## Finding the share of O replaced by Se at which AuPO4 (C2/c) reaches a target lattice parameter a

At which share of O replaced by Se does the lattice parameter a of AuPO4 (C2/c) come to 7.57 Å, within 0.03 Å? This is determined with r2SCAN in the unnamed plane-wave code. The accessible settings are limited to 0, 4.17, 6.25 and 12.5 %.

The calculation at 12.5 % comes first and gives 7.18 Å. The value from the first run, made at an extreme setting, is below the target. The search therefore moves to the settings on one side, starting with 4.17 %, which gives 7.57 Å. This meets the target within tolerance, which ends the search.